**Tuning the density of In2SeS (P3m1) by pressure**

This entry seeks the pressure at which In2SeS (P3m1) has a density of 5.538 g/cm³. A deviation of 0.040 g/cm³ is accepted. The runs use PBE+D3(BJ) in VASP 6.6.1. Runs are available only at the following settings: 0, 1.5, 3 and 6 GPa.

The first run, at 6 GPa, gives 5.839 g/cm³. The value so far is too high. It is known that pressure raises the density. The next setting is chosen on the side this points to. That setting is 3 GPa. It gives 5.532 g/cm³. This is close enough to the target. No further runs are needed.